The aim is to find the biaxial strain in the (111) plane at which MnCo (CsCl type) has a volume per atom of 11.85 Å³, to within 0.05 Å³. Calculations use PET-OMat-S in UPET. The available runs cover -3, -1.5, 0, +1.5 and +3 % and no other settings.

Starting from 0 %, the calculation returns 11.58 Å³.

Setting +1.5 % is tried next and gives 11.84 Å³. The choice follows from the last result being too low, since stretching a crystal usually gives it more volume.

The result is close enough to 11.85 Å³, and no further runs are needed.